This search varies the number of layers for BN (R3m) until its band gap comes within 0.1 eV of 4.1 eV. Each run uses LDA in Quantum ESPRESSO 7.5. Runs are possible only at 1, 2, 3 and 5 layers.

We start at 2 layers and get 4.3 eV. This exceeds the target, but one result cannot say which way to move. A second run at 5 layers gives 3.7 eV. The target falls between the values at 2 layers and 5 layers. A run at 3 layers, which lies between them, gives 4.1 eV. The value falls within the tolerance. No further run is needed.